Choosing among crystals of three elements to match a set density of states near the Fermi level

Which of 8 crystals of three elements has a density of states near the Fermi level of 1.167 states/eV per atom, to within 0.020 states/eV per atom? Calculations with MVS in VASP 6.6.1, one candidate at a time, answer this. Structures were not relaxed in these runs but taken from a prior relaxation with PBEsol. We already have the mean atomic mass for all the candidates. It is given in the table below.

| candidate | mean atomic mass (u) |
|---|---|
| Co2AuSn (P4/mmm) | 108.39 |
| YFe2Ge2 (I4/mmm) | 69.17 |
| Cu3SbS4 (P-43m) | 55.08 |
| CaCo2Si2 (I4/mmm) | 42.82 |
| MgMn2Co (F-43m) | 48.28 |
| FeNiPd2 (P4/mmm) | 81.84 |
| CrCo2Ge (Heusler) | 60.62 |
| Mn2CdCo (F-43m) | 70.30 |

The choice is guided by earlier results for crystals of three elements, in which candidates with a higher mean atomic mass mostly have a higher density of states near the Fermi level.

We start with CrCo2Ge, which gives 0.677 states/eV per atom.

Since the value is too low, a crystal with a higher mean atomic mass comes next. That is Co2AuSn, at 108.39 u, and it yields 1.165 states/eV per atom.

This is the crystal we were looking for, so the search ends here.